Which of 11 point defects in crystals that contain titanium has a defect formation energy of 2.0 eV, within 0.1 eV? To answer this, the defect formation energy of one candidate after another is calculated with PBEsol in the unnamed code. The outward shift of the neighbours of each candidate is already known from earlier calculations and is listed in the table below.

```
candidate	crystal structure	defect	mean outward shift of neighbours (Å)
HfTiPb2O6	Pmm2	Ti-on-Pb antisite, cell of 30 atoms	-0.077
TiV3Al2C2	P3m1	Al-on-Ti antisite, cell of 32 atoms	0.005
Ti3VO8	C2/m	O vacancy (site 1 of 3), cell of 35 atoms	0.231
TiPBr	–	P-on-Ti antisite, sheet, cell of 36 atoms	0.059
TiVGe4	F222	Ti vacancy, cell of 35 atoms	-0.067
HfTi3CN3	R3m	N vacancy (site 3 of 3), +4.5% biaxial strain in the (0001) plane, cell of 31 atoms	0.064
Ti2Pt2SiGe	P-4m2	Pt-on-Ge antisite, −0.75% biaxial strain in the (001) plane, cell of 48 atoms	0.126
TiAl2Ag	P4/mmm	Ag vacancy, cell of 31 atoms	-0.050
ZrTi3Si8	Amm2	Ti-on-Si antisite (next to 4 Si, 2 Ti and 2 Zr), cell of 36 atoms	0.044
ZrHfTiN3	Imm2	N vacancy (site 1 of 3), cell of 29 atoms	0.066
Hf2Ti3C2N3	R3m	Ti vacancy (site 3 of 3), cell of 39 atoms	0.076
```

Among point defects in crystals that contain titanium, a larger outward shift of the neighbours has mostly gone together with a higher defect formation energy in earlier results, and the search uses this as a guide.

1. The first candidate is the N vacancy in ZrHfTiN3, and its defect formation energy comes out as 3.1 eV.
2. As the result exceeds the target, we turn to a crystal with a smaller outward shift of the neighbours, namely the Al-on-Ti antisite in TiV3Al2C2 (0.005 Å), which yields 1.7 eV.
3. Joining the last two results with a straight line points to an outward shift of the neighbours of about 0.018 Å. Among those still untried, the Ti-on-Si antisite in ZrTi3Si8 (0.044 Å) is nearest, and its result is 1.4 eV.
4. Against the rule of thumb, the Ti-on-Si antisite in ZrTi3Si8 gave a value further from the target. The outward shift of the neighbours alone does not decide the outcome, and the search goes on. To raise the value toward the target, we move to a larger outward shift of the neighbours with the N vacancy in HfTi3CN3, whose outward shift of the neighbours is 0.064 Å. Its result is 3.0 eV.
5. A straight line through the last two results puts the target at an outward shift of the neighbours of about 0.051 Å. Of the crystals left, the P-on-Ti antisite in TiPBr comes nearest (0.059 Å), and it gives 2.0 eV.

After five runs, the target is reached: the P-on-Ti antisite in TiPBr gives 2.0 eV, close enough to 2.0 eV.